For CsAu (CsCl type) I look for the pressure that brings the mean nearest-neighbour distance to 3.389 Å within 0.020 Å. The runs are r2SCAN calculations done in GPAW. For this question I am restricted to runs at 0, 2, 4, 6 and 8 GPa.

A first calculation at 0 GPa yields 3.711 Å.

I next try 2 GPa, because the current value is too high and pressure usually brings the atoms closer together. The run gives 3.579 Å.

The linear estimate through the last two points is 4.9 GPa. Taking the nearest available setting, 4 GPa, I obtain 3.494 Å.

On a straight line through the last two runs the target lies at about 6.5 GPa, so I go to 6 GPa, the nearest setting on offer. It gives 3.431 Å.

From the last two runs, a straight line points to about 7.3 GPa. At 8 GPa, the nearest available setting, the result is 3.381 Å.

The result falls inside the tolerance, and I stop the search at this point.